The aim is to find, among 10 crystals that contain gallium, a crystal whose Young's modulus is 86.3 GPa within 1.0 GPa. We calculate one candidate after another, using GFN1-xTB in tblite. The table below gives the volume per atom for each candidate, as obtained in earlier calculations.

```
candidate             volume per atom (Å³)
AlGa2InAsP3 (Pm)                    23.028
Al3Ga3AsP5 (P1)                     21.990
AlGa5SbAs5 (P3m1)                   24.500
GaInAs2 (P-4m2)                     25.186
Al4Ga2As5P (Cm)                     22.216
Al5GaAs4P2 (Cm)                     21.759
AlGaAsP (I2_12_12_1)                22.206
Al4Ga2As4PN (C222)                  20.217
Ga4SnO8 (C2/m)                      11.528
Al2Ga2As3P (Amm2)                   22.464
```

Earlier results for crystals that contain gallium show that those with a larger volume per atom mostly have a lower Young's modulus, and we use this to guide the choice. Al3Ga3AsP5 goes first, with a Young's modulus of 90.3 GPa. To bring the result down, we choose AlGa2InAsP3, whose volume per atom is larger at 23.028 Å³. The calculation gives 82.7 GPa. A linear estimate from the last two results places the target near a volume per atom of 22.536 Å³. The closest remaining candidate is Al2Ga2As3P, at 22.464 Å³, which gives 79.8 GPa. The result for Al2Ga2As3P moved away from the target, against the rule of thumb, so the volume per atom is not all that counts. We carry on with the search. To bring the result up, we choose AlGaAsP, whose volume per atom is smaller at 22.206 Å³. The calculation gives 86.8 GPa. With this result inside the tolerance, the search has found its crystal after four runs.